**Which biaxial strain in the (001) plane gives WMo3Se4S4 (Pm) the wanted band gap**

The target was a band gap of 0.779 eV for WMo3Se4S4 (Pm), within 0.007 eV, reached by varying the biaxial strain in the (001) plane. The calculations used PBE+D3(BJ) in GPAW. Runs were possible only at -3, -2, -1 and 0 %.

A first calculation at 0 % returned 0.726 eV. An initial value below the target, obtained at the limit of the range, left settings on only one side to try. Next was -1 %: 0.758 eV. A straight line through the last two runs reached the target at about -1.7 %. The nearest available setting, -2 %, gave 0.795 eV. No setting met the tolerance. The target of 0.779 eV lay between the results for -2 % and -1 %, two neighbouring settings, but neither result came within the tolerance. The closest was -2 %, at 0.795 eV. A linear interpolation between the two results reached the target at about -1.6 %.

For reference, each run is listed below in order of execution.

```
strain (%),band gap (eV)
0,0.726
-1,0.758
-2,0.795
```